At which pressure does the net spin moment per atom of TaCrTe4 (P-6m2) reach 0.002 μB, within 0.020 μB? We answer this with calculations using LDA (VWN) in FLEUR MaX-R8.1. All structures had first been relaxed with rev-vdW-DF2. The properties were then calculated with another method. For this question, the set of allowed settings is fixed: 0, 1, 2 and 4 GPa.

The first run, at 0 GPa, gives 0.332 μB.
The result of the first run, made at the edge of the range of settings, was above the target. This leaves settings on one side only. Of these, 2 GPa is run next, with the result 0.299 μB.
Continuing in the same direction, we run at 4 GPa. The result is 0.000 μB.
This is within the tolerance, so the search ends.
An interpolation between the runs places exactly 0.002 μB at about 3.99 GPa.